The question is at what share of Si replaced by As the lattice parameter c of PdPt3Si4 (Pm) reaches 6.070 Å, to within 0.002 Å. It is answered by calculations with PBE in VASP. Only 0, 6.25, 12.5 and 25 % are on offer as run settings.

The first run, at 6.25 %, gives 6.040 Å. As the value is too low and a single run gives no direction, the next run is at 0 %. It comes out at 6.031 Å. By a linear estimate the target sits at about 27.1 %, so the next run is at the nearest available setting, 25 %. Result: 6.069 Å. That is within the tolerance of the target, so the search stops here after three runs.

Full list of runs, earliest at the top:

```
share replaced (%)  c (Å)
6.25                6.040
0                   6.031
25                  6.069
```